A target reflectance at 589 nm among crystals that contain oxygen

The search covers 16 crystals that contain oxygen. The target is a reflectance at 589 nm of 11.91 % with a tolerance of 0.70 %, and each candidate is calculated singly with SCAN in VASP 6.6.1. The minimum direct gap of every candidate is known from earlier calculations. The following table collects these values.

<table>
<tr><th>candidate</th><th>minimum direct gap (eV)</th></tr>
<tr><td>LaTaSn2O6 (Fm-3m)</td><td>1.514</td></tr>
<tr><td>SrCaSn2O6 (P4/mmm)</td><td>2.373</td></tr>
<tr><td>LiNbO3 (P4mm)</td><td>2.976</td></tr>
<tr><td>Ca2GeO4 (I4/mmm)</td><td>4.298</td></tr>
<tr><td>Ta2PbBi2O9 (I4/mmm)</td><td>3.026</td></tr>
<tr><td>BeO (P4_2/mnm)</td><td>8.142</td></tr>
<tr><td>MgSiO3 (Cmcm)</td><td>6.028</td></tr>
<tr><td>BaHfN2O8 (P-3m1)</td><td>3.702</td></tr>
<tr><td>AgNbO3 (P4mm)</td><td>1.952</td></tr>
<tr><td>Ba2SnO4 (I4/mmm)</td><td>3.722</td></tr>
<tr><td>BaTa2Bi2O9 (I4/mmm)</td><td>2.799</td></tr>
<tr><td>ScTaSn2O6 (Fm-3m)</td><td>2.201</td></tr>
<tr><td>BaHfP2O8 (P-3m1)</td><td>5.226</td></tr>
<tr><td>Ba3PbO4 (Amm2)</td><td>2.639</td></tr>
<tr><td>LaAlO3 (R-3c)</td><td>4.529</td></tr>
<tr><td>BaHfSb2O8 (P-3m1)</td><td>3.061</td></tr>
</table>

Earlier work on crystals that contain oxygen links the minimum direct gap to the reflectance at 589 nm inversely. Where the minimum direct gap is larger, the reflectance at 589 nm mostly falls. This guides the selection. AgNbO3 is calculated first. The result is 22.72 %. The value exceeds the target, so the search moves to a larger minimum direct gap. The next candidate, BaHfP2O8, has 5.226 eV. It yields 7.01 %. A linear estimate from the last two results places the target near a minimum direct gap of 4.205 eV. The closest remaining candidate is Ca2GeO4, at 4.298 eV. Its result is 10.46 %. Fitting a straight line through the last two results points to a minimum direct gap of about 3.908 eV. Ba2SnO4 is the closest candidate left, at 3.722 eV, and gives 11.85 %. With this result the sought crystal is found. The search is complete.